Using r2SCAN in VASP 6.6.1, we search for the pressure at which the minimum direct gap of AlBAs2 (P-4m2) equals 0.95 eV to within 0.01 eV. The only settings at which we can run the calculation are 0, 2, 4 and 6 GPa.

At 0 GPa, the first calculation gives a value of 1.03 eV. The first run was made at one end of the range of settings, and its value came out too high. Only settings on one side of it are left to try, so we turn next to 2 GPa, which gives 0.99 eV. A linear estimate from the last two runs places the target near 4.0 GPa. The nearest setting we can use is 4 GPa, and there the calculation gives 0.96 eV. That falls within the tolerance, so no further runs are needed, and the search is complete after three runs.